Task: find the biaxial strain in the (0001) plane that gave W4TeSe7 (P3m1) a minimum direct gap of 1.30 eV, to within 0.02 eV. The calculations were done with PBE+D3(BJ) in GPAW. The available settings were -1, 0, +1 and +2 %, and no calculations were made between or beyond them.

The first run, at 0 %, gave 1.19 eV. As the first value was too low and its trend unknown, a second run was made at +2 %, which gave 0.93 eV. Drawing a straight line through the last two results, we estimated the target at about -0.8 %. We ran at -1 %, the nearest available setting, and obtained 1.29 eV. This was within the tolerance of the target, and the search ended after three runs.